## Search over pressure for a target lattice parameter b in Cs2SnPbBr3Cl3 (Pm)

Task for Cs2SnPbBr3Cl3 (Pm): tune the pressure until the lattice parameter b hits 5.9109 Å, within 0.0100 Å. All runs use PBE in VASP. The setup allows runs at 0, 1.5, 3 and 4.5 GPa and at no other settings.

We start at 0 GPa and get 6.0395 Å.

The value so far is too high. Since pressure usually shortens the lattice parameters, the next run moves to 3 GPa, which gives 5.8815 Å.

The runs at 0 GPa and 3 GPa enclose the target. At 1.5 GPa, between the two, we obtain 5.9517 Å.

Between the neighbouring settings 1.5 GPa and 3 GPa, the result passes 5.9109 Å, but neither run lands within the tolerance. The closest setting is 3 GPa with 5.8815 Å. A linear estimate places the target at roughly 2.4 GPa.